ZnS (P6_3mc): finding the biaxial strain in the (0001) plane that gives the wanted mean nearest-neighbour distance

At what biaxial strain in the (0001) plane does the mean nearest-neighbour distance of ZnS (P6_3mc) come to 2.3334 Å within 0.0010 Å? I determined this with PET-OMat-S+D3(BJ) calculations in UPET. The available runs cover -1.6, -0.8, 0, +0.8 and +1.6 % and nothing in between.

At 0 % the result is 2.3287 Å. At this point the value was too low, and it is known that stretching a crystal usually moves its atoms apart. Following that, I tried +0.8 %, which gave 2.3338 Å.

This result meets the target within the tolerance, and two runs were enough. An interpolation between the runs puts exactly 2.3334 Å at about +0.737 %.